**Target electron affinity among films with (110) faces**

The question here is which of 15 films with (110) faces has an electron affinity of 4.3 eV, to within 0.1 eV. We calculate the electron affinity for one candidate at a time with PBEsol in GPAW 26.7.0.

The table below lists the band gap for each candidate, taken from earlier calculations.

```
candidate       crystal structure                     film  band gap (eV)
InCuTe2(110)                I-42d                    6.6 Å          0.253
NaLiCl2(110)               P4/mmm                    8.1 Å          5.324
InCuSe2(110)                I-42d                   10.2 Å          0.538
TaBO4(110)               I4_1/amd                    4.4 Å          2.946
CuI(110)              zinc blende                   18.9 Å          1.384
ZrHfO4(110)                I4_1/a                    3.6 Å          3.633
ZnCd2Te3(110)              Cmc2_1                   13.2 Å          1.446
Si(110)                   diamond         11.5 Å, H-capped          0.848
BeSe(110)             zinc blende                    9.1 Å          2.042
CdTe(110)             zinc blende                   11.6 Å          1.306
Si3SeO5(110)                    –  11 Å, Se at the surface          2.509
BAs(110)              zinc blende                   16.9 Å          0.211
Sb4Te3Se3(110)                P-1                    7.0 Å          0.659
Na2BrCl(110)               P4/mmm                   11.5 Å          4.606
Pb5TeSe4(110)                C2/m                    8.2 Å          0.910
```

In earlier work on films with (110) faces, the electron affinity has generally been smaller where the band gap is larger, so we pick candidates with that in mind.

We start with InCuTe2(110), which gives 4.6 eV. Too high, then, so we look for a larger band gap and pick Sb4Te3Se3(110) (0.659 eV). The result is 4.3 eV. This is the crystal we were looking for, so the search ends here.